The question here is at which biaxial strain in the (001) plane the density of Ta2O5 (Cmmm) reaches 7.60 g/cm³, within 0.03 g/cm³. We answer it with PET-MAD-S 1.6 calculations in UPET 0.3.1. Runs can only be done at the following settings: 0, +1.5, +3 and +4.5 %.

At +4.5 %, the first calculation gives 6.99 g/cm³.

Running +3 % next gives 7.19 g/cm³. The choice of side comes from the fact that stretching a crystal usually lowers its density, and the value before it was too low.

Drawing a straight line through the last two results puts the target near −0.1 %. We run the closest setting, 0 %, and get 7.60 g/cm³.

This falls inside the tolerance, so the search is finished.